The aim was to find the biaxial strain in the (001) plane at which the minimum direct gap of Ga2In2AsP3 (Pm) reached 0.635 eV, within 0.006 eV. Calculations with r2SCAN+rVV10 in VASP were used to answer this. The set of settings at which runs could be made was restricted to -0.75, 0, +0.75 and +1.5 %.

At 0 %, the first run gave 0.669 eV. The value was above the target. Since one run gave no direction, a second run followed at −0.75 %, giving 0.707 eV. From the last two runs, a linear estimate placed the target near +0.67 %. The nearest available setting, +0.75 %, gave 0.631 eV. The result lay close enough to the target of 0.635 eV, so the search stopped here.